Crystals that contain lead with a given effective electron mass

Target: an effective electron mass of 0.94 mₑ (within 0.02 mₑ) among 13 crystals that contain lead. Candidates are calculated one at a time with PBEsol using VASP.

For each candidate, the minimum direct gap is known from earlier calculations:

```
candidate	minimum direct gap (eV)
HfSnPb2O6 (Fm-3m)	2.538
LaTaPb2O6 (Pmm2)	1.980
ZnPbSe2 (P3m1)	1.321
Sr2HfPbO6 (P4/m)	1.792
BaTiSnPbO6 (I-4)	2.935
PbGeO3 (C2/m)	1.456
Sr2HfPbO6 (Amm2)	1.356
Sr2ZrPbO6 (I4/m)	2.375
SiGePb2O8 (P-4m2)	0.551
GaPbBO4 (Pnma)	3.234
Hf2Pb3O7 (I4/mmm)	2.026
Pb5Te2Se3 (R-3m)	0.372
Li2PbF6 (P321)	3.384
```

Within crystals that contain lead, earlier data link a larger minimum direct gap with a larger effective electron mass in most cases. This guides the choice, and the rule is not applied beyond crystals that contain lead.

Starting with Pb5Te2Se3, the calculated effective electron mass is 0.11 mₑ.

The result falls short of the target. Next is Li2PbF6, whose minimum direct gap is larger at 3.384 eV, and it gives 0.93 mₑ.

The search stops here, since this crystal meets the target. Total: two runs.